# Dependence of the volume per atom of NaCNO (R3m) on the biaxial strain in the (0001) plane

At what biaxial strain in the (0001) plane does the volume per atom of NaCNO (R3m) come to 14.105 Å³, within 0.020 Å³? To find out, calculations were run with r2SCAN in VASP. Calculations are available only at the settings 0, +0.5, +1 and +1.5 %.

At 0 %, the first calculation yields 13.792 Å³. At this stage the value was too low. It is known that stretching a crystal usually gives it more volume. The search therefore turned to +1 %, and the result was 14.005 Å³. From the last two runs, a linear estimate puts the target at roughly +1.47 %. At +1.5 %, the nearest setting available, the result is 14.111 Å³. Since this value is within the tolerance of the target value, no further runs are needed.